At which biaxial strain in the (0001) plane does Ga5As4P (R3m) have a density of 4.994 g/cm³? A deviation of up to 0.006 g/cm³ is accepted. The search uses r2SCAN calculations run in VASP. No runs can be made at settings other than 0, +0.5, +1 and +1.5 %.

At 0 %, the first run gives 5.075 g/cm³.
The current value is too high. It is known that stretching a crystal usually lowers its density. The next setting is chosen on that basis. The run uses +0.5 %. It gives 5.036 g/cm³.
A straight line through the last two runs reaches the target at about +1.04 %. The nearest available setting is +1 %. It gives 4.997 g/cm³.
This matches the target of 4.994 g/cm³ closely enough. The search ends.

Below, the runs are listed in the order in which they were carried out.

```
strain (%)	density (g/cm³)
0	5.075
0.5	5.036
1	4.997
```